Goal: find a crystal among 10 crystals of two elements with an elastic constant C44 of 147.5 GPa ± 5.0 GPa. Each candidate gets its own PBEsol run in CP2K.

Here is the volume per atom for each candidate, taken from earlier calculations.

```
candidate,structure,volume per atom (Å³)
CdSe,wurtzite,28.6
TiRu,CsCl type,14.2
LiSb,P4/mmm,21.6
SiGe9,I-4m2,23.4
BAs,zinc blende,13.8
CoSi2,fluorite,12.6
RhTe,NiAs type,20.3
BP,wurtzite,11.6
NiSe,P4_2/mmc,18.5
TaAs,P-62m,19.9
```

The choice leans on earlier results for crystals of two elements, where a larger volume per atom has mostly meant a lower elastic constant C44.

First candidate: SiGe9. Its elastic constant C44 comes out at 54.2 GPa.

Too low. Going to a smaller volume per atom, I picked BAs (13.8 Å³), which gives 144.3 GPa.

This result fits, so this crystal is the answer and the search ends.